## The density of Ga4AsP3 (Amm2) as the share of Ga replaced by Al is varied

In this exercise we ask at which share of Ga replaced by Al the density of Ga4AsP3 (Amm2) reaches 3.821 g/cm³, within 0.080 g/cm³. We answer the question with PBE calculations in GPAW. The set of possible settings is fixed: runs can be made at 0, 25, 50, 75 and 100 %, but not at any other value.

We begin with a run at 75 %, which gives 3.054 g/cm³. The value lies below the target. Since one run does not show the direction, we try 50 % next, which gives 3.448 g/cm³.

Fitting a straight line through the last two runs, we expect the target at about 26 %, so the next run is at 25 %, the nearest possible setting. It gives 3.840 g/cm³. This meets the target of 3.821 g/cm³ within the tolerance, and the search is complete.